# Shear strain between [11-20] and [1-100] needed for a given band gap in SiC (P6_3mc)

SiC (P6_3mc): the shear strain between [11-20] and [1-100] that gives a band gap of 3.098 eV within 0.020 eV is sought. Each run uses HSE06@PBE in GPAW 26.7.0. These calculations start from structures relaxed with PBEsol. Runs are possible only at 0, +1.2, +2.4 and +3.6 %.

Starting at 0 %: 3.195 eV. Run one sat at the edge of the available settings and came out too high. With one side left to search, +1.2 % is next. Result: 3.099 eV. The target is met within tolerance after two runs. No further runs.